Matching a chosen mean nearest-neighbour distance among crystals of space group Fmm2 that contain oxygen: a worked exercise

We are given 11 crystals of space group Fmm2 that contain oxygen. We look for one whose mean nearest-neighbour distance equals 1.5259 Å to within 0.0200 Å. Each candidate is calculated separately with MACE-MPA-0 in MACE.

Each candidate's mean atomic mass is given below. These values are known before the search begins.

| candidate | mean atomic mass (u) |
|---|---|
| La3GeN3O2 | 63 |
| La3Lu3Ga2O10 | 69 |
| Si3CO8 | 19 |
| Sr3La3Ga2O10 | 54 |
| La3Eu3Ga2O10 | 65 |
| Ca2Ti2S5O | 35 |
| Lu3GeN3O2 | 75 |
| Y3GeN3O2 | 46 |
| HfSi3O8 | 33 |
| TiSi3O8 | 22 |
| Ca2Ti2S3O3 | 32 |

Earlier results for crystals of space group Fmm2 that contain oxygen show a trend. Those with a higher mean atomic mass mostly have a larger mean nearest-neighbour distance. We use this to guide the choice.

First we take La3Lu3Ga2O10. Its mean nearest-neighbour distance is 2.1413 Å. The last result lies above the target. We pick TiSi3O8, since its mean atomic mass of 22 u is lower. Its result is 1.6369 Å. Too high. Next comes Si3CO8, with a lower mean atomic mass of 19 u. It yields 1.5156 Å. The tolerance is met. We have found the crystal after three runs.